### Which biaxial strain in the (001) plane gives HfGeO4 (I4_1/a) the volume per atom I want

I wanted the biaxial strain in the (001) plane at which HfGeO4 (I4_1/a) has a volume per atom of 10.308 Å³, to within 0.040 Å³. To find it, I ran PBEsol in VASP. I have -3, -1.5, 0, +1.5 and +3 % to choose from when setting up runs, and nothing in between.

The first run, at +3 %, gives 10.573 Å³. The result so far is too high. Since stretching a crystal usually gives it more volume, I moved to 0 %, which gives 10.199 Å³. A straight line through the last two runs reaches the target at about +0.9 %. The nearest setting available is +1.5 %, which gives 10.383 Å³. No available setting hits the target. The results for 0 % and +1.5 % bracket 10.308 Å³, yet both miss the tolerance. I note +1.5 % as the closest, at 10.383 Å³, and a linear interpolation puts the target at roughly +0.9 %.